### A target effective electron mass among crystals that contain lead

Calculations with PBEsol in VASP 6.6.1 are run on one candidate at a time to find which of 13 crystals that contain lead has an effective electron mass of 0.43 mₑ, within 0.02 mₑ. Values of the minimum direct gap for all candidates, taken from earlier calculations, appear in the following table.

| candidate | structure | minimum direct gap (eV) |
|---|---|---|
| CsKPb2Cl6 | P4/mmm | 1.8 |
| MgPbTeSe | R3m | 0.9 |
| ScTaPb2O6 | C2/m | 2.3 |
| Hf2SnPb3O9 | P3m1 | 3.0 |
| SnPbBi2O6 | R-3 | 1.7 |
| CsPbI3 | I4/mcm | 1.3 |
| Ta2PbO6 | Pnma | 2.6 |
| PbClF | P4/nmm | 3.4 |
| SrZrHfPbO6 | F-43m | 3.1 |
| Ca2TiPbO6 | P4/mmm | 1.6 |
| Zr2Pb4Sb2O13 | Imm2 | 2.1 |
| Rb2PbO3 | Cmcm | 1.3 |
| Pb5Te2Se3 | R-3m | 0.4 |

The choice of candidates followed a trend seen in earlier results for crystals that contain lead, where a larger minimum direct gap mostly comes with a larger effective electron mass. For MgPbTeSe, the first crystal tried, the result is 0.22 mₑ. Since the value lies below the target, the search moves to a larger minimum direct gap and takes Ca2TiPbO6 (1.6 eV), which yields 0.22 mₑ. The result is too low. A crystal with a larger minimum direct gap is chosen next, namely ScTaPb2O6, with 2.3 eV, and the calculation gives 0.30 mₑ. Drawing a straight line through the two most recent results places the target near a minimum direct gap of 3.4 eV. The nearest remaining candidate is PbClF (3.4 eV), which yields 0.42 mₑ. With this the search ended, since this crystal meets the target of 0.43 mₑ, after four runs in total.